At which biaxial strain in the (0001) plane does the band gap of SnS2 (CdI2 type) reach 1.18 eV, within 0.01 eV? Calculations with PBE+D3(BJ) in VASP 6.6.1 answer this. Results can be obtained at -1, -0.5, 0, +0.5 and +1 % only.

At 0 %, the first calculation gives 1.23 eV. The value is above the target. With one point the direction is unknown. A second run at -0.5 % gives 1.28 eV. Joined by a straight line, the last two runs reach the target at about +0.50 %. So the next run is at +0.5 %, the nearest setting available. It gives 1.18 eV. This is within the tolerance. The search ends.